We want to know at which strain along [100] under uniaxial stress the minimum direct gap of Sr2Li2TeC (Pmn2_1) comes to 0.63 eV, allowing 0.01 eV either way. PBEsol calculations in VASP will tell us. Keep in mind that runs exist for -1.6, -0.8, 0, +0.8 and +1.6 % only.

Starting at 0 %, we obtain 0.60 eV. That is too low. One run does not show which way to go, so the second run is at −1.6 %. It gives 0.48 eV. The result moved away from the target, so we switch sides and calculate at +0.8 %. It gives 0.63 eV. That is close enough to the target of 0.63 eV, and we stop after three runs.

To keep track, every run mentioned above is listed here in the order in which it was made.

| strain (%) | minimum direct gap (eV) |
|---|---|
| 0 | 0.60 |
| −1.6 | 0.48 |
| 0.8 | 0.63 |